Target: mean nearest-neighbour distance of 2.572 Å for ZrTi2VSi4 (Pmmm), within 0.001 Å. Setting to vary: pressure. Calculations with PET-OMAD-S in UPET 0.3.1. We can compute at 0, 3, 6 and 12 GPa and at no other settings.

Initial setting 0 GPa. Got 2.580 Å. Value too high at this point. Pressure usually brings the atoms closer together, so we try 6 GPa next. The run gives 2.566 Å. By a straight line through the last two points, the target lies at about 3.4 GPa. The run at 3 GPa, the closest setting available, gives 2.572 Å. This meets the target of 2.572 Å. Done after three runs.